Out of 12 crystals that contain aluminium we seek one whose elastic constant C11 is 175.2 GPa to within 10.0 GPa, computing the elastic constant C11 for one candidate at a time with SevenNet-l3i5 in SevenNet 0.13.0.

For each candidate, the table lists the mean nearest-neighbour distance obtained in earlier calculations.

\begin{tabular}{lrr}
\hline
candidate & structure & mean nearest-neighbour distance (Å) \\
\hline
GaAlSb2 & P4/mmm & 2.87 \\
GaAlP2 & P4/mmm & 2.54 \\
AlInSbP & P-4m2 & 2.58 \\
Ti3AlN4 & Pm-3m & 2.11 \\
AlAuO2 & R-3m & 2.12 \\
YAl2GaN4 & P-42m & 1.99 \\
Al3Mo & I4/mmm & 2.69 \\
AlAs & zinc blende & 2.48 \\
Nb2AlCN2 & I4mm & 2.08 \\
NbAl10W & P312 & 2.77 \\
Sc2AlBiO6 & P-6m2 & 2.05 \\
AlGaAg2O4 & P-3m1 & 2.02 \\
\hline
\end{tabular}

The choice of candidates is guided by a trend seen in earlier results for crystals that contain aluminium: where the mean nearest-neighbour distance is larger, the elastic constant C11 is mostly lower. We start with NbAl10W. Its elastic constant C11 comes out as 164.3 GPa. The value is too low, so the search turns to a smaller mean nearest-neighbour distance: Al3Mo, at 2.69 Å, gives 174.4 GPa. With this the search is complete. This crystal meets the target of 175.2 GPa within the tolerance.